The task is to find the biaxial strain in the (001) plane at which GeSnO4 (P2_1/c) has a band gap of 2.79 eV. A deviation of 0.01 eV is allowed. Each run is a calculation with HSE06@PBE, done in GPAW 26.7.0. Structure relaxation was done earlier, with PBEsol. Calculations are available only at -1, -0.5, 0, +0.5 and +1 %.

The first setting is 0 %. The value there is 2.85 eV.

The value exceeds the target. A second point is needed to see the trend. At -1 % we get 2.97 eV.

A straight line through the last two runs reaches the target at about +0.50 %. The nearest setting available is +0.5 %. It gives 2.79 eV.

The run at +0.5 % gives 2.79 eV, within the tolerance. The answer is +0.5 %, found after three runs.